This section determines, by HSE06 calculations in Quantum ESPRESSO 7.5, the pressure that brings the minimum direct gap of Mg2Si (antifluorite) to 2.794 eV with a tolerance of 0.002 eV. Prior to these calculations, all structures had been relaxed using PBEsol. The set of permitted settings is limited to 0, 2, 4 and 6 GPa, and any run must use one of these.

A first calculation at 0 GPa returns 2.625 eV. Next is 2 GPa, which gives 2.785 eV. It was chosen because the first run, at an extreme of the range, gave a value below the target, so only one side of the range was left to search. The step helped but fell short, and so 6 GPa, beyond it, is tried next. It gives 2.798 eV. A straight line through the last two runs reaches the target at about 4.8 GPa. The nearest available setting is 4 GPa, which gives 2.793 eV. The result is within tolerance, which concludes the search.